**Tuning Pt3Te2Se2S2 (single layer) to a target minimum direct gap by way of the biaxial strain in its plane**

This search looks for the biaxial strain in its plane that brings the minimum direct gap of Pt3Te2Se2S2 (single layer) to 1.21 eV, within 0.01 eV, using r2SCAN in VASP 6.6.1. The settings open to us are limited to -1, 0, +1 and +2 %.

First run at 0 % gives 1.08 eV. The value is below the target. A single run says nothing about direction, so -1 % is tried as well and gives 1.00 eV. Drawing a straight line through the last two results puts the target near +1.6 %. Next run at +2 %, the nearest available, gives 1.21 eV. This is within the tolerance, so the search ends.